## Searching crystals that contain barium for a target formation energy

Among 10 crystals that contain barium, we search for one whose formation energy is -1.086 eV/atom within 0.100 eV/atom. The candidates are calculated one by one with r2SCAN, using GPAW.

The table below lists the mean atomic mass of each candidate, which is already known.

```json
[
  {"candidate": "Ba2ZrHfO6 (P4/mmm)", "mean atomic mass (u)": 64.04},
  {"candidate": "BaMoSe4 (I4_1/a)", "mean atomic mass (u)": 91.53},
  {"candidate": "BaPtSi (P2_13)", "mean atomic mass (u)": 120.17},
  {"candidate": "BaPd2As2 (I4/mmm)", "mean atomic mass (u)": 100.00},
  {"candidate": "BaCoO3 (P6_3/mmc)", "mean atomic mass (u)": 48.85},
  {"candidate": "BaSrZrHfO6 (P4/mmm)", "mean atomic mass (u)": 59.07},
  {"candidate": "Ba3WSe6 (Fm-3m)", "mean atomic mass (u)": 106.97},
  {"candidate": "Ba3SrSn2O8 (Amm2)", "mean atomic mass (u)": 61.79},
  {"candidate": "BaScGeF (P4/nmm)", "mean atomic mass (u)": 68.48},
  {"candidate": "BaMnO3 (P6_3/mmc)", "mean atomic mass (u)": 48.05}
]
```

Earlier results suggest a useful rule for crystals that contain barium: those with a higher mean atomic mass mostly have a higher formation energy. The search followed this rule. We start with BaSrZrHfO6, which gives -3.600 eV/atom. The last result falls short, so we go to BaPtSi, where the mean atomic mass is higher (120.17 u). The calculation gives -1.048 eV/atom. This crystal is the one the search was after. Finding it took two runs in total.